Which of the 12 crystals of two elements reaches a Fermi velocity of 8.53 ×10⁵ m/s, within 0.20 ×10⁵ m/s? To answer this, PBE+SOC calculations in SIESTA are run for one candidate at a time. From earlier calculations, the mean nearest-neighbour distances of the candidates are as follows.

<table>
<tr><th>candidate</th><th>structure</th><th>mean nearest-neighbour distance (Å)</th></tr>
<tr><td>NaSr</td><td>CsCl type</td><td>3.861</td></tr>
<tr><td>HgTe</td><td>rock salt</td><td>3.024</td></tr>
<tr><td>ScSe</td><td>rock salt</td><td>2.750</td></tr>
<tr><td>ZrN</td><td>rock salt</td><td>2.302</td></tr>
<tr><td>ScS</td><td>rock salt</td><td>2.612</td></tr>
<tr><td>GaP</td><td>WC type</td><td>2.631</td></tr>
<tr><td>HfN</td><td>rock salt</td><td>2.272</td></tr>
<tr><td>SrCd</td><td>CsCl type</td><td>3.492</td></tr>
<tr><td>InCu</td><td>R-3m</td><td>2.824</td></tr>
<tr><td>CdTe</td><td>rock salt</td><td>3.046</td></tr>
<tr><td>MgAg</td><td>CsCl type</td><td>2.896</td></tr>
<tr><td>Na2F</td><td>CdI2 type</td><td>2.400</td></tr>
</table>

Earlier results for crystals of two elements show that those with a larger mean nearest-neighbour distance mostly have a lower Fermi velocity, and this guides the choice.

A first calculation, for ScSe, yields a Fermi velocity of 6.21 ×10⁵ m/s. This is too low, so a crystal with a smaller mean nearest-neighbour distance is next: ZrN, with 2.302 Å. It gives 10.20 ×10⁵ m/s. From a linear estimate through the last two results, the target lies near a mean nearest-neighbour distance of 2.490 Å. The closest remaining candidate is Na2F, at 2.400 Å, which gives 8.51 ×10⁵ m/s. Here the search stops, since this crystal meets the target within the tolerance.